**Identification of a crystal with a given density among crystals of space group R3m**

Calculations with r2SCAN in VASP are used to find, among 15 crystals of space group R3m, one with a density of 5.119 g/cm³ within 0.100 g/cm³. Each calculation treats a single candidate.

The following table lists the candidates together with the mean atomic mass of each, already known.

| candidate | mean atomic mass (u) |
|---|---|
| Zn3CdHgS5 | 66.94 |
| HfTaVC2 | 86.88 |
| Bi3AsSe3 | 134.11 |
| MgGeN2 | 31.24 |
| AlInSbN | 69.39 |
| Ga6InSb7 | 98.96 |
| Ga4SbAs3 | 78.18 |
| BiP | 119.98 |
| B5As4P | 38.47 |
| Zr2Nb3C2N3 | 52.72 |
| SiGe | 50.36 |
| CuGeP2 | 49.53 |
| In4As2PN | 81.76 |
| GaHgSbSe | 117.76 |
| Al5SbAsP3 | 42.45 |

For crystals of space group R3m, previous calculations indicate that the density is mostly higher where the mean atomic mass is higher. The candidates are selected on this basis. For In4As2PN, the first candidate, the calculation gives 5.567 g/cm³. Since the value is too high, the search moves to a lower mean atomic mass and takes Ga4SbAs3 (78.18 u), which yields 5.352 g/cm³. Too high a result calls for a lower mean atomic mass. The candidate AlInSbN, at 69.39 u, gives 5.322 g/cm³. This is too high, so a crystal with a lower mean atomic mass is taken next: Zn3CdHgS5, with a mean atomic mass of 66.94 u. It gives 5.077 g/cm³. The crystal thus meets the target of 5.119 g/cm³, and no further candidate is examined.